For ScInN2 (P4/mmm), the strain along [001] under uniaxial stress is sought that yields a volume per atom of 12.050 Å³, with a tolerance of 0.006 Å³. Answers are obtained from PBEsol calculations carried out with SIESTA. The set of settings at which runs were possible comprises -1, -0.5, 0, +0.5 and +1 % and no others.

We begin at +1 %, which gives 12.156 Å³. The current value is too high. As stretching a crystal usually gives it more volume, the appropriate next setting is 0 %, for which the calculation returned 12.100 Å³. From a linear estimate through the last two points, the target is expected near -0.89 %. We therefore run at -1 %, the closest available setting, and obtain 12.046 Å³. The result agrees with the target of 12.050 Å³ within the tolerance, which concludes the search.

The following table summarises all runs in the order in which they were performed.

<table>
<tr><th>strain (%)</th><th>volume per atom (Å³)</th></tr>
<tr><td>1</td><td>12.156</td></tr>
<tr><td>0</td><td>12.100</td></tr>
<tr><td>-1</td><td>12.046</td></tr>
</table>